The task is to find out at which biaxial strain in the (0001) plane the mean nearest-neighbour distance of HfTa4C5 (R-3m) equals 2.237 Å, within 0.001 Å, using calculations with PBEsol in the unnamed plane-wave code. The available settings are -1, -0.5, 0, +0.5 and +1 %, and runs can only be done at these values.

For a start, we try 0 %, which gives 2.227 Å.

The current result is too low. We can use what we know, namely that stretching a crystal usually moves its atoms apart, to pick +1 % as the next setting. It gives 2.237 Å. That is close enough to the target of 2.237 Å, so the search stops here after two runs.